# The effective hole mass across crystals that contain oxygen and the search for a match

Our target is an effective hole mass of 7.82 mₑ, within 0.07 mₑ, among 11 crystals that contain oxygen. Candidates are calculated one at a time with rSCAN in VASP 6.6.1. Before the calculations reported here, each structure was relaxed with r2SCAN.

We start from the band gap values of the candidates, which earlier calculations have already provided.

| candidate | structure | band gap (eV) |
|---|---|---|
| Si2SnPbO8 | Pm | 1.27 |
| Cu7AgO4 | C2/m | 0.68 |
| Zr2Pb4Sb2O13 | Imm2 | 1.88 |
| LaBiO3 | P-3m1 | 2.78 |
| LuScTa2O8 | Cm | 4.14 |
| Ta2Nb4O15 | Cm | 3.08 |
| La2NiHgO6 | R-3 | 1.10 |
| Ca8Bi3SbO2 | Amm2 | 1.15 |
| Ca4Sb2O | I4/mmm | 1.23 |
| SrTiAl2O6 | R32 | 2.08 |
| TlCu7O4 | C2/m | 0.82 |

In earlier results for crystals that contain oxygen, candidates with a larger band gap mostly also had a larger effective hole mass, so we let the band gap steer the search. Calculating TlCu7O4 first, we find an effective hole mass of 0.51 mₑ. Since the value is too low, the next candidate should have a larger band gap. We chose LuScTa2O8, with 4.14 eV, and found 7.79 mₑ. This is close enough to 7.82 mₑ to satisfy the tolerance, and we take this crystal as the result.